So for Au2PdPt (P2/m), we're looking for the strain along [100] under uniaxial stress where the transverse strain comes out at 0.6 %, within 0.1 %. The runs are EAM, done in LAMMPS 22 Jul 2025. Runs are possible at -1.5, -0.75, +0.75 and +1.5 %. That's the full list.

At +0.75 %, the result is -0.3 %. That's our starting point. Our value is too low. Because a crystal that is stretched in one direction usually shrinks across it, the next step is -1.5 %. It gives 0.6 %. Close enough to 0.6 %. We can stop.